### Selection of a crystal by longitudinal speed of sound from crystals that contain tin

This search runs through 12 crystals that contain tin one at a time, calculating the longitudinal speed of sound with CHGNet 0.3.0 in the chgnet package, until one gives 4.9 km/s within 0.2 km/s. Candidates, with their mean atomic mass as already known:

```
candidate                  mean atomic mass (u)
SnO2 (P4_2/mnm)                              50
Fe3Sn (Cu3Au type)                           72
Sr3HfSn2O9 (P4/mmm)                          55
CaSnO3 (cubic perovskite)                    41
K2SnF6 (P-3m1)                               35
Tl2SnF6 (P-3m1)                              71
Ba2SnO4 (I4/mmm)                             65
SnSiO4 (Cmmm)                                35
CuSnPF (P4/mmm)                              58
ZnSnPF (P4/mmm)                              59
Ge7Sn (P-43m)                                78
Sr2MnSnO6 (P4/mmm)                           44
```

For crystals that contain tin, earlier results link a higher mean atomic mass to a lower longitudinal speed of sound in most cases. Candidates are chosen with this in mind.

First, Tl2SnF6 is calculated. Result: 2.2 km/s.

Too low. A crystal with a lower mean atomic mass is chosen, SnO2 (50 u), and gives 5.8 km/s.

Linear estimate from the last two results: a mean atomic mass of about 55 u. The closest remaining candidate is Sr3HfSn2O9, at 55 u. Result: 6.3 km/s.

With Sr3HfSn2O9, the value moved away from the target instead of toward it. The mean atomic mass is only a rough guide. The search proceeds. Since the value is above the target, the search moves to a higher mean atomic mass. Ba2SnO4, at 65 u, yields 4.8 km/s.

The search ends with this crystal.